We look among 12 crystals of the WC type for one with a density of 7.354 g/cm³, to within 0.400 g/cm³. Each candidate is calculated separately with PBE+D3(BJ) in VASP.

The mean atomic mass is already known for every candidate and is listed below.

| candidate | mean atomic mass (u) |
|---|---|
| TiC | 30 |
| NbTe | 110 |
| CaI | 83 |
| TaN | 97 |
| PbS | 120 |
| TiS | 40 |
| CoO | 37 |
| AlSn | 73 |
| MoP | 63 |
| WC | 98 |
| TiAl | 37 |
| ZnRe | 126 |

In earlier results for crystals of the WC type, candidates with a higher mean atomic mass mostly showed a higher density. That trend guides the selection here.

Starting with TiS, we obtain 4.654 g/cm³.

The result falls short, so we pick MoP, with a higher mean atomic mass of 63 u. Its result is 7.490 g/cm³.

That meets the requirement, and this crystal is the one the search was after. The search took two runs.